We want the biaxial strain in the (100) plane at which PtSnS4 (C2/m) has a mean nearest-neighbour distance of 2.4109 Å, to within 0.0010 Å. To find it we run LDA in SIESTA 5.4.2 at several settings. Calculations can be done at -2, -1, 0, +1 and +2 %, and at no other setting.

Starting point: 0 %, which gives 2.4168 Å. Our last value was too high, and since stretching a crystal usually moves its atoms apart, we know where to look next. The run at -2 % gives 2.4065 Å.

A linear estimate from the last two runs points to about -1.1 %. We run at the closest available setting, -1 %, and get 2.4116 Å. This is close enough to the target of 2.4109 Å, and the search stops after three runs.